We search for the biaxial strain in the (110) plane that brings the strain normal to the plane of AgGaS2 (I-42d) to 1.478 %, allowing 0.100 %, using PBEsol in VASP. The available runs cover -1.6, -0.8, +0.8 and +1.6 % and no other settings.

The first run, at +0.8 %, gives -0.726 %. The current result is too low, and a crystal that is stretched in a plane usually gets thinner across it. The search accordingly continues with -0.8 % and obtains 0.749 %.

From the last two runs, a linear estimate gives -1.59 %. At -1.6 %, the closest available setting, the result is 1.524 %. With this, the target is met and the search is complete.